Which of 12 crystals that contain lead has an effective hole mass of 0.67 mₑ, within 0.08 mₑ? We calculate the effective hole mass for one candidate at a time with LDA in CP2K. The table below gives the minimum direct gap for each candidate, as obtained in earlier calculations.

| candidate | structure | minimum direct gap (eV) |
|---|---|---|
| Cd4Pb2Se3S3 | P3m1 | 0.931 |
| SiPbC2 | P3m1 | 1.740 |
| Na4PbO3 | Cc | 2.286 |
| MgPbTeSe | P3m1 | 1.310 |
| Pb2SeS | P3m1 | 0.849 |
| ZrTiPb2O6 | R3m | 2.678 |
| PbTiO3 | P4mm | 1.996 |
| GePbC2 | P-4m2 | 1.948 |
| Pb5Te4S | C2/m | 0.453 |
| PbO | Pbcm | 2.206 |
| ZrTiPb2O6 | P4mm | 1.911 |
| Cs2Pb2IBr5 | Cmmm | 1.311 |

To choose the next candidate, we rely on a trend seen in earlier results for crystals that contain lead: a larger minimum direct gap mostly comes with a larger effective hole mass.

The first candidate is Pb5Te4S, and its effective hole mass comes out as 0.08 mₑ. That is too low, so next comes a crystal with a larger minimum direct gap: Cd4Pb2Se3S3, whose minimum direct gap is 0.931 eV. It gives 1.05 mₑ. Going by a linear estimate through the last two results, the target lies at a minimum direct gap near 0.744 eV. Among the remaining crystals, Pb2SeS is closest with 0.849 eV, and it gives 0.20 mₑ. After three runs, the search stops without finding the crystal. The rule behind the search places its minimum direct gap between 0.849 eV and 0.931 eV, and no candidate left untried has a value there. The nearest we came was Cd4Pb2Se3S3, with 1.05 mₑ.